# Matching a target density of states near the Fermi level within a set of films with (0001) faces

Which of 11 films with (0001) faces has a density of states near the Fermi level of 2.32 states/eV per atom, within 0.06 states/eV per atom? Candidates are calculated one after another with PBE, run in SIESTA 5.4.2. Values of mean nearest-neighbour distance from earlier calculations are given for each candidate in the table below.

```
candidate       crystal structure                     film  mean nearest-neighbour distance (Å)
In(0001)                     R-3m                   14.2 Å                                 3.35
TiAg(0001)                      –   9 Å, Ag at the surface                                 2.82
Sc2Se2O(0001)                   –   7 Å, Se at the surface                                 2.43
Zr3Hf(0001)              P6_3/mmc                    7.6 Å                                 3.10
CuAu2(0001)                 P-3m1                   13.4 Å                                 2.69
Ga2Pt2Ge(0001)                  –  10 Å, Ge at the surface                                 2.62
Cu(0001)                      hcp                   10.3 Å                                 2.55
Ga2InPt2(0001)                  –  10 Å, In at the surface                                 2.62
Rh3W(0001)               P6_3/mmc                    6.5 Å                                 2.64
TiNb(0001)                      –   9 Å, Nb at the surface                                 2.91
La3Y(0001)                      –   9 Å, La at the surface                                 3.66
```

Among films with (0001) faces, a larger mean nearest-neighbour distance has mostly gone with a higher density of states near the Fermi level in earlier results. The choice is guided by this.

A first calculation, for Zr3Hf(0001), gives 1.67 states/eV per atom. The value lies below the target. A larger mean nearest-neighbour distance is therefore sought, and In(0001), at 3.35 Å, gives 0.48 states/eV per atom. Contrary to the rule of thumb, the value for In(0001) lies further from the target. Evidently more than the mean nearest-neighbour distance matters. The search proceeds. Since the last value falls short of the target, a candidate with a larger mean nearest-neighbour distance is chosen. La3Y(0001) (3.66 Å) gives 2.32 states/eV per atom. The crystal sought has been found.